### Tuning the density of BiSCl (Pnma) by pressure

At which pressure does the density of BiSCl (Pnma) reach 6.70 g/cm³, within 0.05 g/cm³? This was determined by PBE+D3 calculations in CP2K 2026.2. Results can be obtained at 0, 1.5, 3 and 6 GPa, but not at intermediate or further settings.

A first calculation at 0 GPa gives a value of 5.78 g/cm³. So far the value is too low. It is known that pressure raises the density. The search therefore continues with 1.5 GPa, and the result is 6.10 g/cm³.

A linear estimate from the last two results places the target near 4.3 GPa, so the next run is made at 3 GPa, yielding 6.34 g/cm³. A straight line through the last two runs reaches the target at about 5.2 GPa. The nearest available setting, 6 GPa, gives 6.70 g/cm³. This result is close enough to the target, within the stated tolerance, and the search ends at this point.